Runs with PBEsol in Quantum ESPRESSO 7.5 determine at which biaxial strain in the (010) plane the minimum direct gap of TiO2 (Pnma) comes to 3.25 eV, within 0.01 eV. Results can be obtained for 0, +1.5, +3 and +4.5 %, but not for intermediate or other settings.

The run at 0 % comes first and gives 3.31 eV.

With the value of the first run too high at the extreme setting, the search can proceed in one direction only. It continues with +3 %, giving 3.20 eV.

A straight line through the last two runs reaches the target at about +1.6 %. The nearest available setting, +1.5 %, gives 3.26 eV.

This satisfies the target within tolerance, and the search ends.